Using PET-OMAD-S in UPET 0.3.1, we look through 12 crystals that contain aluminium one by one for a maximum zone-centre phonon frequency without LO shift of 336 cm⁻¹, within 20 cm⁻¹.

The table below lists the mean nearest-neighbour distance for each candidate, taken from earlier calculations.

| candidate | structure | mean nearest-neighbour distance (Å) |
|---|---|---|
| ScZnAlPd | F-43m | 2.7308 |
| AlAgSi | P4/nmm | 2.5172 |
| AlCu2Ru | Heusler | 2.5305 |
| Al2AgPd | Heusler | 2.6840 |
| Al2CuAg | Cm | 2.6416 |
| Al3Ga2Sb4As | Imm2 | 2.6043 |
| YAl2InN4 | Cm | 1.9633 |
| Al2GaIn3N6 | P3m1 | 1.9964 |
| Sc4AlN5 | R-3m | 2.1847 |
| Al6Sb2P3N | P3m1 | 2.3151 |
| GaAlN2 | P4/mmm | 2.0703 |
| AlMoN2 | P3m1 | 1.8982 |

The choice is guided by earlier results for crystals that contain aluminium, in which candidates with a larger mean nearest-neighbour distance mostly have a lower maximum zone-centre phonon frequency without LO shift. A first calculation, for AlAgSi, yields a maximum zone-centre phonon frequency without LO shift of 373 cm⁻¹. Too high, then, so we look for a larger mean nearest-neighbour distance and pick Al3Ga2Sb4As (2.6043 Å). The result is 337 cm⁻¹. The result meets the target of 336 cm⁻¹, so this is the crystal we wanted.